The question is at which biaxial strain in the (0001) plane the strain normal to the plane of K3BrCl2 (P-3m1) reaches -2.9 %, within 0.3 %. I answered it with CHGNet 0.3.0 calculations in the chgnet package. For this one, runs can be done at -2, -1, +1 and +2 % and nowhere in between.

I started at +2 %, which gives -3.8 %.

The value so far is too low. Since a crystal that is stretched in a plane usually gets thinner across it, the next setting to try is +1 %, and that gives -2.1 %. Neither +1 % nor +2 % is within the tolerance, although the target of -2.9 % sits between their results and no setting lies between them. The closest result belongs to +1 %: -2.1 %. A linear estimate places the target at about +1.5 %.